The question is which of 10 crystals that contain indium has a maximum zone-centre phonon frequency without LO shift of 377 cm⁻¹, within 20 cm⁻¹. The maximum zone-centre phonon frequency without LO shift is calculated for one candidate at a time with r2SCAN+rVV10 in the unnamed plane-wave code. The mean atomic mass is already known for every candidate and is listed below.

```
candidate	mean atomic mass (u)
In2GeTe4 (R3m)	116
InCuO2 (P6_3/mmc)	53
GaIn3Se3S (P3m1)	85
TaInSn2O6 (P4/mmm)	63
GaInTe2 (P6_3mc)	110
GaInSeS (P-6m2)	74
GaInSe2 (P6_3mc)	86
ZnIn2S4 (P6_3mc)	60
In2Ge2O7 (C2/m)	44
GaInS2 (P6_3mc)	62
```

In earlier results for crystals that contain indium, those with a higher mean atomic mass have mostly had a lower maximum zone-centre phonon frequency without LO shift, and this guides the choice here. The search begins with GaInS2, for which the maximum zone-centre phonon frequency without LO shift is 330 cm⁻¹. The result is too low, so a crystal whose mean atomic mass is lower comes next. That is ZnIn2S4 (60 u), which gives 385 cm⁻¹. This crystal fits the requirement, so no further candidates need to be checked.